# Searching over the biaxial strain in the (100) plane for a target band gap in ZrSnPb2O6 (Amm2)

We look for the biaxial strain in the (100) plane that brings the band gap of ZrSnPb2O6 (Amm2) to 2.609 eV, with a tolerance of 0.020 eV, using PBEsol calculations in VASP 6.6.1. The runs are restricted to -3, -2, -1 and 0 %, and no other settings can be used.

The first run, at −1 %, gives 2.461 eV.

The result is below the target. To find which way to go, we make a second run at −3 %, which gives 2.672 eV.

From a straight line through the two most recent points, the target lies near −2.4 %. At −2 %, the nearest available setting, the result is 2.614 eV.

This meets the target: at −2 %, the result is 2.614 eV. The search took three runs.